**SiC7 (P-43m): mean nearest-neighbour distance against biaxial strain in the (001) plane**

Which biaxial strain in the (001) plane brings the mean nearest-neighbour distance of SiC7 (P-43m) to 1.630 Å, within 0.001 Å? PBEsol calculations in VASP give the answer. Runs are possible only at 0, +0.8, +1.6 and +2.4 %.

Starting at 0 % gives 1.625 Å. The value so far is too low. Since stretching a crystal usually moves its atoms apart, the next run uses +1.6 %, which gives 1.636 Å. From the last two runs, a straight line points to about +0.73 %. Running at the nearest setting, +0.8 %, gives 1.630 Å. The target, 1.630 Å, is reached within tolerance, so the search ends here after three runs.